## Matching a wanted electron affinity within a set of films with (110) faces

Among 13 films with (110) faces, we look for one whose electron affinity is 3.5 eV, to within 0.1 eV. Each candidate is calculated separately with r2SCAN, using VASP 6.6.1. Before these calculations, the structures were relaxed with a different method, PBE. Before starting, it helps to recall the band gap of the candidates, known from earlier calculations:

| candidate | crystal structure | film | band gap (eV) |
|---|---|---|---|
| LiGaO2(110) | P4/mmm | 4.2 Å | 1.801 |
| AgInTe2(110) | I-42d | 4.6 Å | 1.819 |
| ScB2N3(110) | C2/m | 7.6 Å | 2.527 |
| CdSiAs2(110) | I-42d | 6.3 Å | 0.636 |
| AlN(110) | rock salt | 12.9 Å | 1.513 |
| KBH4(110) | F-43m | 4.7 Å | 6.259 |
| ZnTe(110) | zinc blende | 19.7 Å | 1.921 |
| Si(110) | diamond | 13.6 Å, H-capped | 1.151 |
| CdSe(110) | zinc blende | 13.1 Å | 1.517 |
| InSb(110) | – | 9 Å, Sb at the surface | 0.970 |
| NaAgO(110) | half-Heusler | 4.0 Å | 1.037 |
| Sn3H(110) | – | 14 Å, H-capped, H at the surface | 0.176 |
| Mg5Zn2O7(110) | – | 10 Å, Zn at the surface | 1.588 |

Among films with (110) faces, a larger band gap has mostly gone together with a smaller electron affinity in earlier results. This helps us decide which candidate to try next. The calculation for CdSe(110) comes first and gives 4.5 eV. Since the value is too high, the next candidate should have a larger band gap. We take ScB2N3(110), with 2.527 eV, which gives 2.6 eV. A linear estimate gives a band gap of about 2.049 eV. Among the remaining candidates, ZnTe(110) comes closest at 1.921 eV. It gives 3.5 eV. At 3.5 eV, ZnTe(110) is close enough to 3.5 eV, and the search is complete after three runs.